A wanted density for HfB2 (P6/mmm) by adjusting the biaxial strain in the (0001) plane

Sought: the biaxial strain in the (0001) plane that brings the density of HfB2 (P6/mmm) to 11.022 g/cm³, within 0.030 g/cm³. Each run uses PW91 in GPAW. Runs are restricted to 0, +0.8, +1.6 and +2.4 %, and the search is confined to these settings.

First, 0 %: the run gives 11.105 g/cm³.
It is known that stretching a crystal usually lowers its density. Because the current value is too high, the next run used +1.6 % and obtained 10.852 g/cm³.
By a straight line through the last two runs, the target lies at about +0.52 %. Taking the nearest setting, +0.8 %, the result is 10.976 g/cm³.
The search ends without a match. The target of 11.022 g/cm³ lies between the results for 0 % and +0.8 %, which are adjacent settings, yet both miss the tolerance. Of the two, +0.8 % comes closest with 10.976 g/cm³. Linear interpolation puts the target near +0.51 %.